## Biaxial strain in the (0001) plane and the density of Zn4TeSe2S (P3m1)

We seek the biaxial strain in the (0001) plane for which the calculated density of Zn4TeSe2S (P3m1) equals 4.93 g/cm³ within 0.01 g/cm³. All runs use PBE in Quantum ESPRESSO. Runs can be carried out at 0, +0.8, +1.6 and +2.4 %, and at no other setting.

We begin at 0 %, which yields 4.99 g/cm³.

The current value is too high, and stretching a crystal usually lowers its density. Accordingly, +0.8 % is chosen next. It gives 4.93 g/cm³.

This agrees with the target of 4.93 g/cm³ to within the tolerance, which ends the search after two runs.